The aim is to find, among 11 crystals that contain phosphorus, a crystal whose isotopically pure lattice thermal conductivity at 300 K is 49 W/(m K) to within 2 W/(m K). Candidates are calculated one after another using PET-OMat-S in UPET.

Previous calculations give the following Debye temperatures for the candidates.

| candidate | elastic Debye temperature (K) |
|---|---|
| In2AsP (P3m1) | 257.05 |
| BPO4 (I-4) | 738.99 |
| AlIn2Sb2P (I-4m2) | 239.07 |
| Al3AsPN (Imm2) | 526.61 |
| Al7As6P (R3m) | 400.57 |
| Mg3P2 (P-3m1) | 420.40 |
| B4P3N (P-43m) | 1143.99 |
| Ca2PBr (R-3m) | 293.10 |
| Ga2InP3 (I-4m2) | 360.94 |
| AlGa2AsP2 (Imm2) | 404.64 |
| Ga3Sb2P (Imm2) | 283.64 |

Earlier results for crystals that contain phosphorus show that those with a higher Debye temperature mostly also have a higher isotopically pure lattice thermal conductivity at 300 K. This relation guides the choice of the next candidate. The search starts with Ca2PBr, and the result is 2 W/(m K). Being too low, the last result points to a higher Debye temperature. BPO4, with 738.99 K, is calculated next and gives 48 W/(m K). This crystal therefore meets the requirement, and the search concludes after two runs.